Tuning the mean nearest-neighbour distance of WMo2Si6 (C222) by biaxial strain in the (010) plane

Calculations with PBEsol, run in VASP, were set up to find the biaxial strain in the (010) plane at which the mean nearest-neighbour distance of WMo2Si6 (C222) reached 2.5337 Å, give or take 0.0020 Å. Only a fixed set of settings was available for the simulations: -1, -0.5, 0, +0.5 and +1 %.

The initial run was made at 0 % and gave 2.5529 Å.
The value so far was too high. Since stretching a crystal usually moves its atoms apart, the next run used -1 %, which gave 2.5339 Å.
The value was within the tolerance of the target, which ended the search after two runs.